The task: find the pressure that gives GaAlP2 (P3m1) a lattice parameter c of 6.309 Å, within 0.002 Å. We calculate with PBEsol in VASP. Our data set gives results at 0, 0.5, 1 and 2 GPa only.

The first run, at 0 GPa, gives 6.332 Å. Our current result is too high. Because pressure usually shortens the lattice parameters, we choose 1 GPa next. That run gives 6.309 Å. The result is within the tolerance, so no further run is needed.